# Adjusting the strain along [001] under uniaxial stress to obtain a target volume per atom for Ta2WMo3C6 (Cm)

The question addressed here was at which strain along [001] under uniaxial stress the volume per atom of Ta2WMo3C6 (Cm) would equal 10.882 Å³ to within 0.010 Å³. It was answered with PBE calculations in Quantum ESPRESSO. The grid of settings comprised 0, +1.5, +3 and +4.5 % only.

The first run, at 0 %, gave 10.725 Å³. Because stretching a crystal usually gives it more volume, and the result up to that point was too low, +1.5 % was chosen next. It gave 10.806 Å³. A straight line through the last two runs reached the target at about +2.9 %. The nearest available setting was +3 %, which gave 10.884 Å³. With this result inside the tolerance, the search ended.

In the order of execution, the runs described in this section were as follows.

```
strain (%),volume per atom (Å³)
0,10.725
1.5,10.806
3,10.884
```